Among 13 films with (10-10) faces, I looked for one with a surface energy of 0.435 J/m², within 0.100 J/m², calculating the surface energy with PBEsol in VASP for one candidate at a time. The following table gives the mean nearest-neighbour distance of the candidates, taken from earlier calculations.

\begin{tabular}{lrrr}
\hline
candidate & crystal structure & film & mean nearest-neighbour distance (Å) \\
\hline
Al2CuIr(10-10) & P6\_3mc & 3.6 Å & 2.417 \\
Zr2HfCN2(10-10) & P-3m1 & 5.6 Å & 2.082 \\
ScAgGe(10-10) & P-62m & 15.7 Å & 2.670 \\
TiNbN2(10-10) & P-3m1 & 10.1 Å & 2.095 \\
TiMoN2(10-10) & P-3m1 & 9.8 Å & 2.076 \\
BaZnO2(10-10) & P3\_121 & 17.0 Å & 2.083 \\
SnPb2Te2Se(10-10) & P-3m1 & 15.4 Å & 2.990 \\
Ti2CO(10-10) & R-3m & 5.2 Å & 1.953 \\
MgTe(10-10) & wurtzite & 15.8 Å & 2.751 \\
Cu3AuSn4(10-10) & P-3m1 & 7.2 Å & 2.567 \\
AgAuPd2Sn2(10-10) & P-3m1 & 4.0 Å & 2.635 \\
RhTe2(10-10) & CdI2 type & 16.9 Å & 2.596 \\
Ag(10-10) & hcp & 7.5 Å & 2.814 \\
\hline
\end{tabular}

In earlier results for films with (10-10) faces, the mean nearest-neighbour distances and surface energies mostly move in opposite directions, a larger mean nearest-neighbour distance going with a lower surface energy. I used this when choosing among the candidates.

The first calculation, for TiMoN2(10-10), gave 2.213 J/m². This value is too high. A larger mean nearest-neighbour distance was called for, so I chose ScAgGe(10-10), at 2.670 Å, which gave 1.620 J/m². As the value was too high, I moved to Ag(10-10), whose mean nearest-neighbour distance of 2.814 Å is larger. It gave 1.027 J/m². On a straight line through the two latest results, the target corresponds to a mean nearest-neighbour distance of about 2.958 Å. Among the remaining crystals, SnPb2Te2Se(10-10) is closest at 2.990 Å. It gave 0.423 J/m². This crystal is therefore the one sought, found after four runs.